The share of Si replaced by Sb required for CaSi (Cmcm) to have a lattice parameter b of 10.6610 Å, within a tolerance of 0.0100 Å, is found through a series of PBEsol calculations in VASP. Runs can be carried out at 0, 6.25, 12.5 and 25 %, and at no other setting.

At 12.5 %, the initial run gives 10.7850 Å. This value is too high, and a single run does not show which direction to take, so a second run is made at 0 %. It gives 10.6612 Å. This value lies within the tolerance of the target, so the search stops here.